How a crystal with a target maximum gap near the Fermi level is picked out from silicon-doped crystals

The question is which of 12 silicon-doped crystals has a maximum gap near the Fermi level of 1.11 eV, within 0.09 eV. It is answered by calculating the maximum gap near the Fermi level of the candidates one by one, with PBEsol in the unnamed plane-wave code. The distance to the site's neighbours of each candidate is known from earlier calculations and is listed in the following table.

| candidate | crystal structure | defect | mean distance to neighbours (Å) |
|---|---|---|---|
| In2S3 | R-3c | Si-doped, cell of 30 atoms | 2.4029 |
| AlGa2In3N6 | Cm | Si-doped, cell of 36 atoms | 1.8002 |
| NbAlO4 | Pnc2 | Si-doped, cell of 24 atoms | 1.8176 |
| GeS2 | Fdd2 | Si-doped, cell of 36 atoms | 2.1449 |
| GaAl3As4 | Amm2 | Si-doped, cell of 64 atoms | 2.3984 |
| MgSe | rock salt | Si-doped, cell of 54 atoms | 2.7513 |
| Ga5As4P | Imm2 | Si-doped, cell of 30 atoms | 2.3778 |
| AlGa3SbAsP2 | Aem2 | Si-doped, cell of 32 atoms | 2.3417 |
| Ga2AsP | Pm | Si-doped, cell of 24 atoms | 2.3857 |
| AlIn3P4 | P-43m | Si-doped, cell of 32 atoms | 2.3043 |
| AlGa2N3 | Imm2 | Si-doped, cell of 30 atoms | 1.7847 |
| NbGa2SbO8 | Cm | Si-doped, cell of 48 atoms | 1.8265 |

Earlier results for silicon-doped crystals show that those with a larger distance to the site's neighbours mostly have a smaller maximum gap near the Fermi level. This is used to guide the choice of the next candidate.

1. To begin with, the maximum gap near the Fermi level of Si-doped Ga2AsP is calculated. It is 0.75 eV.
2. The value is too low. The next candidate is therefore Si-doped AlIn3P4, whose distance to the site's neighbours of 2.3043 Å is smaller, and 1.07 eV is found for it.

This crystal is therefore the one that was looked for, and the search is complete.